**Finding the thickness of a film with (110) faces that gives AlN (zinc blende) a chosen band gap**

Here the thickness of a film with (110) faces serves as the setting to be tuned. The goal is a band gap of 2.633 eV for AlN (zinc blende), within 0.030 eV, as calculated with PBE in the unnamed code. The search is restricted to 4.6, 9.3, 13.9 and 18.6 Å, since runs are possible at these settings alone.

At 9.3 Å, the result is 2.570 eV. The value falls short of the target. A second setting, 18.6 Å, is tried to see how the result responds. It gives 2.745 eV.

The target falls between the values obtained at 9.3 Å and 18.6 Å. A run at 13.9 Å, which lies in between, gives 2.653 eV. The result meets the target of 2.633 eV within the tolerance. No further run is needed, and the search ends after three runs.